Selecting among crystals of three elements by their transverse speed of sound

The aim is to find, among 10 crystals of three elements, a crystal whose transverse speed of sound is 2.735 km/s to within 0.090 km/s. Candidates were calculated one after another using r2SCAN in VASP.

The table below gives, for each candidate, the volume per atom obtained in earlier calculations.

| candidate | structure | volume per atom (Å³) |
|---|---|---|
| ZrCo2Si2 | I4/mmm | 13.3 |
| AlAgS2 | P3m1 | 18.3 |
| Al2AsP | Pmn2_1 | 21.6 |
| InCuSe2 | I-42d | 24.6 |
| Ti4CN3 | Pm-3m | 9.7 |
| Ga4Sb3P | Pmm2 | 26.5 |
| Cs2BrCl | Heusler | 38.1 |
| ZrNiSn | half-Heusler | 19.1 |
| Pb6SeS5 | P-3m1 | 27.1 |
| AlPO4 | I-4 | 15.4 |

Within crystals of three elements, the volume per atom and the transverse speed of sound have mostly moved in opposite directions in earlier results, those with a larger volume per atom having a lower transverse speed of sound. The next candidate is chosen accordingly.

The value obtained for Cs2BrCl, the starting candidate, is 1.501 km/s. The value lies below the target. Pb6SeS5, whose volume per atom is smaller at 27.1 Å³, is therefore calculated next and gives 2.048 km/s. The last two results define a straight line. It reaches the target at a volume per atom of about 13.3 Å³. Among those left, ZrCo2Si2 is closest, at 13.3 Å³, and gives 4.340 km/s. Linear estimate from the last two results: a volume per atom of about 23.0 Å³. The closest remaining candidate is Al2AsP, at 21.6 Å³. It gives 3.983 km/s. The value lies above the target. Ga4Sb3P, whose volume per atom is larger at 26.5 Å³, is therefore calculated next and gives 2.706 km/s. This is the crystal that was looked for, and the search concludes after five runs.